At what pressure does the Fermi velocity of Cr2HF (P-4m2) come to 1.558 ×10⁵ m/s, within 0.004 ×10⁵ m/s? Calculations with PBEsol in CP2K provide the answer. I could run the calculations only at the following settings: 0, 1.5, 3 and 6 GPa.

The first run, at 6 GPa, gave 1.826 ×10⁵ m/s. Since the first result, taken at the outermost setting, was too high, only one direction was left to explore. The next run used 3 GPa and returned 1.602 ×10⁵ m/s. The last step went the right way but not far enough, so I continued to 0 GPa, which gave 1.548 ×10⁵ m/s. Because the target lies between the results for 0 GPa and 3 GPa, the next setting was 1.5 GPa, giving 1.567 ×10⁵ m/s. This search found no suitable setting. For the neighbouring settings 0 GPa and 1.5 GPa, the results lie on either side of 1.558 ×10⁵ m/s, each outside the tolerance. I take 1.5 GPa, at 1.567 ×10⁵ m/s, as the closest, and linear interpolation suggests about 0.8 GPa.